We want to find the thickness of a film with (10-10) faces that brings the density of states near the Fermi level of Al3Cu2 (P-3m1) to 0.38 states/eV per atom, with a tolerance of 0.01 states/eV per atom, using LDA calculations in GPAW 26.7.0. Before these calculations, the structures were relaxed with PBE, a different method. Runs are available only at 3.6, 7.2, 10.8 and 14.4 Å, and no intermediate settings may be used.

The first run, at 14.4 Å, gives 0.33 states/eV per atom. The value from the first run, made at an extreme setting, is too low. Because no setting lies further out on that side, the search must turn toward the others, and the next run, with 7.2 Å, gives 0.41 states/eV per atom. Since the target falls between the values at 7.2 Å and 14.4 Å, we try 10.8 Å, a setting in between, and obtain 0.38 states/eV per atom. Since this is close enough to the target of 0.38 states/eV per atom, no further runs are needed.